### Candidates among crystals that contain barium for a wanted band gap

Here is how I searched 12 crystals that contain barium for a band gap of 1.6 eV, within 0.2 eV. The runs used HSE06 in VASP 6.6.1, one candidate at a time. Before these runs, the structures were relaxed with a different method, PBEsol. For guidance I used the mean atomic mass, which is known for all of them:

\begin{tabular}{lr}
\hline
candidate & mean atomic mass (u) \\
\hline
BaCdAsF (P4/nmm) & 85.9 \\
BaSrTiO4 (I4mm) & 48.1 \\
Ba2SrP2O8 (R-3m) & 42.5 \\
Ba3Si2 (P4\_32\_12) & 93.6 \\
Ba2NbFeO6 (P4/mmm) & 51.9 \\
Ba2Sr2BiSb (Imm2) & 130.1 \\
BaHf2PbO6 (Pm) & 79.8 \\
BaSrMg4Sb4 (C2/m) & 80.9 \\
BaCuSeF (P4/nmm) & 74.7 \\
Ba2NbSbTe6 (P-3m1) & 125.5 \\
BaCaAsI (Pmm2) & 94.8 \\
BaSrSnO4 (Cmc2\_1) & 58.2 \\
\hline
\end{tabular}

Earlier results help here. For crystals that contain barium, those with a higher mean atomic mass mostly show a smaller band gap. So the mean atomic mass guides the search.

BaSrTiO4 came first, with a result of 3.4 eV.

Too high. Next was BaCuSeF, with a higher mean atomic mass of 74.7 u. The result was 2.5 eV.

From the last two results, a linear estimate suggests a mean atomic mass of about 101.3 u. So I ran BaCaAsI, whose mean atomic mass of 94.8 u is closest. That gave 1.2 eV.

The last two results, on a straight line, call for a mean atomic mass near 88.6 u. Among the remaining crystals, BaCdAsF is closest with 85.9 u. Its result was 1.7 eV.

That matches 1.6 eV within the tolerance. This is the one. It took four runs.